# Screening of crystals of two elements for a target density

Among 13 crystals of two elements, one with a density of 15.89 g/cm³, within 0.40 g/cm³, is sought. The density is calculated for one candidate at a time at the MACE-MPA-0 level with MACE 0.3.16.

The candidates are listed below together with their known mean atomic masses.

| candidate | structure | mean atomic mass (u) |
|---|---|---|
| RuSb2 | Pnnm | 114.86 |
| WMo5 | C2/m | 110.60 |
| SiSn | C2/c | 73.40 |
| Si3C2 | Imm2 | 21.66 |
| Rh2Ir | CdI2 type | 132.68 |
| CoPt | C2/m | 127.01 |
| Pt3Ge | C2/m | 164.47 |
| Ta2O5 | Pbam | 63.13 |
| TiCu | P4/mmm | 55.71 |
| CoPd | WC type | 82.68 |
| CoCu3 | Cmmm | 62.39 |
| GeSn4 | R-3m | 109.49 |
| Ge5C | P-62m | 62.53 |

For crystals of two elements, it is known from earlier results that the density is mostly higher where the mean atomic mass is higher. This relation is applied when candidates are chosen. The first candidate, CoPd, yields a density of 10.21 g/cm³. As the result is too low, Rh2Ir is calculated next, its mean atomic mass of 132.68 u being higher. It yields 15.51 g/cm³. With this value, the target of 15.89 g/cm³ is reached, and this crystal was taken as the answer after two runs.